Calculations with PBE in VASP 6.6.1 are used to determine the pressure at which the volume per atom of Cd5Te3Se2 (I-4m2) equals 33.6 Å³, within 0.1 Å³. It is assumed that runs are possible at 0, 1, 2, 3 and 4 GPa and at no other settings.

A starting value of 30.8 Å³ is obtained at 4 GPa. The next setting is fixed by the observation that pressure lowers the volume per atom. As the present value is too low, the run is made at 3 GPa. It gives 31.4 Å³. If the last two points are joined by a straight line, the target is met at roughly −0.7 GPa. At 0 GPa, the nearest setting that can be used, the result is 33.6 Å³. This value is accepted, as it lies within the tolerance of the target.